We seek, among 9 point defects in crystals that contain lanthanum, a crystal whose defect formation energy is 6.603 eV to within 0.300 eV. Each candidate is calculated in turn using PBEsol in GPAW 26.7.0.

The table lists the outward shift of the neighbours of every candidate, taken from earlier calculations.

```
candidate    crystal structure                                             defect  mean outward shift of neighbours (Å)
La8Te                    P-62m        La vacancy (12-fold site), cell of 26 atoms                                 −0.07
La2CCl                    R-3m                       Cl vacancy, cell of 27 atoms                                 −0.01
La2Sn2O7                 Fd-3m         O vacancy (next to 4 La), cell of 43 atoms                                  0.00
LaLu2Ga4In5               Pmm2  La-on-In antisite (site 5 of 5), cell of 24 atoms                                  0.06
SrLa2Se2S2                  Cc         La vacancy (site 2 of 2), cell of 27 atoms                                  0.19
LaFe4P12                  Im-3                       Fe vacancy, cell of 33 atoms                                  0.01
LaAlSi                  I4_1md                Si-on-Al antisite, cell of 30 atoms                                 −0.03
LaYSi                   I4/mmm                        Y vacancy, cell of 29 atoms                                 −0.15
La2O3                    P-3m1          O vacancy (4-fold site), cell of 29 atoms                                  0.07
```

In earlier results for point defects in crystals that contain lanthanum, crystals with a larger outward shift of the neighbours mostly have a higher defect formation energy. This rule, which applies to point defects in crystals that contain lanthanum, directs the search. Start with the Fe vacancy in LaFe4P12. The result is 4.114 eV. The result falls short of the target. We therefore choose the O vacancy in La2O3, whose outward shift of the neighbours is larger (0.07 Å), and obtain 6.566 eV. This is the required crystal. The search took two runs.